## Picking a crystal by ionisation energy among films that contain silicon

We search 11 films that contain silicon for an ionisation energy of 7.7 eV, within 0.1 eV, using PBEsol calculations in VASP, one candidate after another. The table below lists the band gap of every candidate, taken from earlier calculations.

| candidate | crystal structure | film | band gap (eV) |
|---|---|---|---|
| Si2CSO(010) | Cc | 6.2 Å | 3.60 |
| Si4GeSn(010) | Imm2 | 12.0 Å, H-capped | 0.38 |
| HfSi2C3(110) | Cmc2_1 | 9.9 Å | 0.60 |
| LiInSi2O6(001) | C2/c | 5.1 Å | 1.32 |
| CaLi2SiO4(100) | I-42m | 10.0 Å | 3.94 |
| HfSiO4(100) | Pmn2_1 | 4.5 Å | 2.95 |
| Si2PbC3(11-20) | P3m1 | 9.9 Å | 0.45 |
| MgSiO3(100) | C2/m | 18.5 Å | 4.44 |
| SiGeO4(001) | P-42_1m | 16.7 Å | 1.01 |
| TiSiC2(11-20) | P6_3mc | 6.3 Å | 0.70 |
| SiN2(110) | Pa-3 | 6.3 Å | 0.41 |

Earlier results for films that contain silicon show that those with a larger band gap mostly have a higher ionisation energy, and this guides the choice.

Starting with SiGeO4(001), the result is 6.3 eV. The result is too low, so the search moves to a larger band gap. For HfSiO4(100), with 2.95 eV, the value is 6.5 eV. Since the result is too low, we pick a crystal with a larger band gap, namely MgSiO3(100) (4.44 eV), and get 7.7 eV. This crystal matches the target of 7.7 eV within the tolerance, so it is the one we were looking for.